Search over share of Cd replaced by Mg for a target density of states near the Fermi level in Cd (hcp)

Calculations with PBE in FLEUR were used to determine at which share of Cd replaced by Mg the density of states near the Fermi level of Cd (hcp) comes to 0.289 states/eV per atom, within 0.006 states/eV per atom. The geometries were taken from an earlier relaxation with PBEsol. Runs are available at 0, 16.7, 66.7, 83.3 and 100 % and at no other settings, which means the setting in question can only be one of these.

The first run, at 0 %, gives 0.268 states/eV per atom. With the first run placed at an extreme setting and its result too low, the remaining choices all lay on one side of it. The search therefore continued with 66.7 %, and the result there was 0.291 states/eV per atom. The run at 66.7 %, with 0.291 states/eV per atom, meets the target of 0.289 states/eV per atom, and the search ends after two runs.